Setting the Fermi velocity of LiTiS2 (P-3m1) by means of the biaxial strain in the (11-20) plane

Calculations with the unnamed plane-wave code at the r2SCAN level were used to find the biaxial strain in the (11-20) plane for which the Fermi velocity of LiTiS2 (P-3m1) lies within 0.006 ×10⁵ m/s of 3.532 ×10⁵ m/s. I could run the calculations only at the following settings: -0.8, 0, +0.8 and +1.6 %.

I began at 0 %, which gave 3.577 ×10⁵ m/s. Too high a value and no indication of direction led to a second run, at +0.8 %, which yielded 3.534 ×10⁵ m/s. The result meets the target of 3.532 ×10⁵ m/s within the tolerance, which ended the search after two runs.